### GaAlP2 (Cm): determination of the biaxial strain in the (001) plane required for a specified volume per atom

At what biaxial strain in the (001) plane does GaAlP2 (Cm) have a volume per atom of 20.72 Å³, within 0.03 Å³? This is determined by calculation, using PBE in CP2K. The settings that can be calculated are -0.8, 0, +0.8 and +1.6 %. Values in between cannot be run.

We began at 0 %, which gives 20.94 Å³. It is known that stretching a crystal usually gives it more volume. As the present value is too high, the next run uses −0.8 %, which returns 20.73 Å³. The result is within tolerance of the target of 20.72 Å³, and the search closes here.